Among 13 crystals that contain molybdenum, we search for a density of states near the Fermi level of 0.21 states/eV per atom, with a tolerance of 0.04 states/eV per atom. The density of states near the Fermi level is calculated for one candidate after another, with PW91 in FLEUR. The relaxation of the structures was done beforehand, with r2SCAN. The mean atomic mass of each candidate is already known. It is listed below.

```
candidate  structure  mean atomic mass (u)
Rh3Mo2         P-3m1                 100.1
Ta2VMoC4        C2/m                  69.6
NbMo3N4       P4/mmm                  54.6
Pt3Mo2         P-3m1                 155.4
Ru2Mo         I4/mmm                  99.4
Ta2WMo3         Amm2                 138.9
TiTaNbMo3       Cmm2                 101.6
HfMo2CN2        P3m1                  68.4
WMoC2           Pmm2                  76.0
MoSi3C4         P3m1                  28.5
IrMoGe2         P2_1                 108.4
RuMo           P-3m1                  98.5
ZrTaMoSi6         P2                  59.6
```

Earlier results for crystals that contain molybdenum show a trend. Those with a higher mean atomic mass mostly have a higher density of states near the Fermi level. I used this to choose the next candidate.

We start with ZrTaMoSi6. The result is 0.31 states/eV per atom.

Since the result is too high, we look for a lower mean atomic mass. NbMo3N4 has 54.6 u. Its result is 0.69 states/eV per atom.

NbMo3N4 did not behave as expected. Its result is further from the target. This shows that mean atomic mass is not the only factor. We keep searching. Since the result is too high, we look for a lower mean atomic mass. MoSi3C4 has 28.5 u. Its result is 0.17 states/eV per atom.

It meets the target within the tolerance. The search needed three runs to find this crystal.